**Finding a crystal with a given density among crystals of the NiAs type**

We look for a crystal among 9 crystals of the NiAs type whose density is 6.204 g/cm³, to within 0.200 g/cm³. Candidates are calculated one by one with r2SCAN+rVV10 in VASP. Each candidate's mean atomic mass is known in advance and appears in the table below.

<table>
<tr><th>candidate</th><th>mean atomic mass (u)</th></tr>
<tr><td>ZrN</td><td>52.6</td></tr>
<tr><td>NiSb</td><td>90.2</td></tr>
<tr><td>GeTe</td><td>100.1</td></tr>
<tr><td>GeS</td><td>52.3</td></tr>
<tr><td>PbS</td><td>119.6</td></tr>
<tr><td>RhPb</td><td>155.1</td></tr>
<tr><td>BN</td><td>12.4</td></tr>
<tr><td>SnS</td><td>75.4</td></tr>
<tr><td>ScSe</td><td>62.0</td></tr>
</table>

We rely on a trend seen in earlier results for crystals of the NiAs type. Those with a higher mean atomic mass mostly have a higher density. First we calculate GeS, which gives 4.354 g/cm³. Too low. Moving to a higher mean atomic mass, the search takes SnS, at 75.4 u, which returns 5.124 g/cm³. A straight line through the two latest results meets the target at a mean atomic mass of about 107.8 u, so the next candidate is GeTe, at 100.1 u. It yields 6.183 g/cm³. This is the crystal we were looking for, and the search ends here.